Calculations with PET-OMat-S in UPET are used to determine the biaxial strain in the (0001) plane at which MoN (P6_3mc) has a density of 9.125 g/cm³, within 0.010 g/cm³. Calculations are available only at -0.8, 0, +0.8 and +1.6 %, so the question can be answered only for these settings.

The search begins at 0 %, where the result is 9.028 g/cm³.

Given that stretching a crystal usually lowers its density, and that the present value is too low, the setting -0.8 % follows. Its result is 9.126 g/cm³.

With this value inside the tolerance, no further runs are needed.